# Search over biaxial strain in the (001) plane for the wanted volume per atom of Mg10InTl (C2)

The question for Mg10InTl (C2) is at which biaxial strain in the (001) plane its volume per atom reaches 21.892 Å³, within 0.030 Å³. We are answering it with r2SCAN calculations in VASP 6.6.1. The available settings are -3.6, -2.4, -1.2 and 0 %, and nothing in between can be run.

First up is the run at 0 %, which gives 22.475 Å³.

Our current value is too high, and stretching a crystal usually gives it more volume. That tells us which side to search, so the next setting was −2.4 %, giving 21.904 Å³.

With that inside the tolerance, we can stop. The search used two runs altogether.